# Adjusting pressure to reach a target density for GePbAsP (R3m)

Which pressure gives GePbAsP (R3m) a density of 5.93 g/cm³, within 0.06 g/cm³? Each run is a PET-MAD-S 1.6+D3(BJ) calculation in UPET. The available settings are 0, 2, 4 and 8 GPa, and no runs can be made at other values.

At 0 GPa the calculation gives 5.44 g/cm³. The value so far is too low. Since pressure raises the density, the next setting is 4 GPa, which gives 6.18 g/cm³. The last two points put the target near 2.6 GPa on a straight line. Run at 2 GPa, the nearest available, gives 5.92 g/cm³. This is within the tolerance, so the search ends.